Target transverse speed of sound in crystals of space group P4/mmm

The question is which of 13 crystals of space group P4/mmm reaches a transverse speed of sound of 2.511 km/s, with a tolerance of 0.060 km/s. Candidates are calculated individually with MACE-MPA-0 in MACE.

The table lists the mean nearest-neighbour distance of each candidate, taken from earlier calculations.

```
candidate  mean nearest-neighbour distance (Å)
Al5CuWMo                                2.6320
Ba2HfPbO6                               2.2860
Fe2Co2N                                 2.0206
Ti5Cu3                                  2.7012
Sr2HfNbO6                               2.2230
SrSn2Pb                                 3.4892
Al2TeS                                  2.7792
ZrHfPb2O6                               2.2546
TiRu2Mo                                 2.6350
Sr2ScNbO6                               2.1610
KTa2AgO6                                2.1723
NaLaRu2O6                               2.1272
La2AlFeO6                               2.0746
```

The candidates are crystals of space group P4/mmm. For such crystals of space group P4/mmm, earlier results link a larger mean nearest-neighbour distance with a lower transverse speed of sound in most cases. The choice relies on this link.

Fe2Co2N is calculated first and gives 3.531 km/s.

Above target. Next is TiRu2Mo, chosen for its larger mean nearest-neighbour distance (2.6350 Å), with the result 3.259 km/s.

To bring the value down, SrSn2Pb is calculated next, with a larger mean nearest-neighbour distance of 3.4892 Å. It yields 1.584 km/s.

Since the value is below the target, a crystal with a smaller mean nearest-neighbour distance is chosen next. This is Al2TeS (2.7792 Å), which gives 2.546 km/s.

With this result the target of 2.511 km/s is met, and the search stops after four runs.